Finding the biaxial strain in the (010) plane that gives TiWO5 (Amm2) the wanted mean nearest-neighbour distance

At which biaxial strain in the (010) plane does TiWO5 (Amm2) have a mean nearest-neighbour distance of 1.868 Å? We accept a deviation of 0.001 Å. The calculations use PBEsol+U in the unnamed code. Pick the setting from this list: -1.2, 0, +1.2 and +2.4 %. Other values cannot be run.

The search starts at 0 %, with a result of 1.877 Å.

The value so far is too high. Since stretching a crystal usually moves its atoms apart, we move to -1.2 %. It gives 1.868 Å. This lies within the tolerance. The search took two runs.